Adjusting biaxial strain in the (100) plane to reach a target volume per atom in NbAl3Mo4 (P4/mmm)

The aim is to find the biaxial strain in the (100) plane at which the volume per atom of NbAl3Mo4 (P4/mmm) reaches 15.200 Å³, within 0.020 Å³, using PBEsol calculations in VASP. The available settings are -1.5, -1, -0.5 and 0 %, and runs at settings in between are not possible.

Starting at 0 %, the calculation gives 15.475 Å³. Our value at this stage is too high, and stretching a crystal usually gives it more volume. The next setting is therefore −1 %, with a result of 15.248 Å³. Going further in the same direction, the run at −1.5 % gives 15.134 Å³. At this point the search stops with no setting inside the tolerance. For the neighbours −1.5 % and −1 % the results enclose 15.200 Å³, and the nearer one is −1 %, with 15.248 Å³. Drawing a straight line between the two results gives about −1.21 % for the target.